At which biaxial strain in the (001) plane does Na2CO3 (C2/m) have a minimum direct gap of 3.807 eV, within 0.007 eV? Calculations with LDA in VASP 6.6.1 provide the answer. The atomic positions and cell shapes had already been relaxed with r2SCAN before the present calculations. It is worth keeping in mind that the runs are limited to a fixed set of settings, namely -1.5, 0, +1.5 and +3 %.

At 0 %, the starting point, the result is 3.905 eV. Too high, then. To learn which way to go, a second run is made at +3 %, and it gives 3.808 eV. This agrees with the target within the tolerance, which concludes the search.